# Finding the share of Ga replaced by B that gives GaP (wurtzite) a chosen volume per atom

We look for the share of Ga replaced by B at which the volume per atom of GaP (wurtzite) reaches 17.0 Å³, within 0.4 Å³, using PET-MAD-S 1.6 in UPET 0.3.1. Only the settings 0, 33.3, 50, 83.3 and 100 % are available for runs.

First, at 83.3 %: 12.9 Å³.

This lies below the target. A second run at 33.3 % sets the direction and gives 16.9 Å³.

That is close enough to the target of 17.0 Å³, and the search stops here.